For LiNbO3 (R3c), we look for the biaxial strain in the (11-20) plane at which the strain normal to the plane comes to -1.3 %, allowing a deviation of 0.2 %. Each run uses PET-MAD-S 1.6 in UPET 0.3.1. Calculations are available only at the following settings: -2.4, -1.2, +1.2 and +2.4 %.

Starting at -1.2 %, the calculation yields 0.8 %. Physics tells us that a crystal that is stretched in a plane usually gets thinner across it. With the current value too high, the search moves to +1.2 %, which gives -0.7 %. From a linear estimate based on the last two results, the target lies near +2.2 %. At +2.4 %, the closest setting, the result is -1.4 %. Since this result is within the tolerance of the target, no further run is needed.

Below, the runs just described are set out in the order they were performed.

| strain (%) | normal strain (%) |
|---|---|
| -1.2 | 0.8 |
| 1.2 | -0.7 |
| 2.4 | -1.4 |